For Ti3VSi2Ge2 (Pmmm), the maximum zone-centre phonon frequency without LO shift depends on the pressure. Using PET-OMAD-S in UPET 0.3.1, we search for the pressure that gives 381.05 cm⁻¹, within 2.00 cm⁻¹. Consider only 0, 4, 8 and 12 GPa, since runs at any other setting are not possible here.

The first run, at 12 GPa, gives 393.80 cm⁻¹. The first value is too high, and it was obtained at an end of the range. Only one direction is left. Setting 8 GPa gives 381.48 cm⁻¹. The value is accepted. In total, two runs were made.